At which biaxial strain in the (0001) plane does the minimum direct gap of WSeS (P-6m2) come to 0.94 eV, within 0.01 eV? Calculations with r2SCAN+D3(BJ), run in GPAW 26.7.0, are used to settle this. Runs are possible only at the following settings: -1, -0.5, 0, +0.5 and +1 %.

At 0 %, the starting point, the result is 0.97 eV. Because the result is too high and one run cannot tell which way to go, -1 % is tried as a second setting, giving 1.13 eV. The last step moved the value the wrong way, so the next run is at +1 %, on the other side, and gives 0.85 eV. Following a straight line through the previous two runs, the target should lie near +0.36 %. The nearest setting that can be used is +0.5 %, and it yields 0.92 eV. The settings 0 % and +0.5 % are neighbours among those available, and the target of 0.94 eV lies between their results, yet neither result falls within the tolerance. The closest is +0.5 %, with 0.92 eV. A straight line between the two results reaches the target at about +0.30 %.